My question here is which of 12 crystals that contain phosphorus reaches a band gap of 9.113 eV, with a tolerance of 0.080 eV. I answered it by calculating candidates one after another with G0W0@LDA in ABINIT 10.8.3. The crystal structures used here had previously been relaxed with PBEsol.

The candidates and their known mean atomic masses are as follows.

| candidate | mean atomic mass (u) |
|---|---|
| AlPO4 (I-4) | 20.3 |
| AlP (zinc blende) | 29.0 |
| Al3Sb2P (P3m1) | 59.2 |
| Ga3AsP2 (P3m1) | 57.7 |
| Mg3SbP (P3m1) | 45.1 |
| Al2AsP (P3m1) | 40.0 |
| AlInP2 (P3m1) | 50.9 |
| AlIn2P3 (P3m1) | 58.3 |
| Al2GaAs2P (P3m1) | 50.8 |
| AlInSbP (Pmm2) | 73.6 |
| BP (wurtzite) | 20.9 |
| Ga2AsP (P-4m2) | 61.3 |

For crystals that contain phosphorus, previous results indicate that the band gap is mostly smaller when the mean atomic mass is higher. This tells me which candidate to take next.

1. The search starts with Al2AsP. Its band gap is 2.205 eV.
2. Since the value falls short of the target, the next candidate should have a lower mean atomic mass. I chose AlPO4 (20.3 u) and obtained 9.084 eV.

That matches the target of 9.113 eV, and the search among the crystals is complete.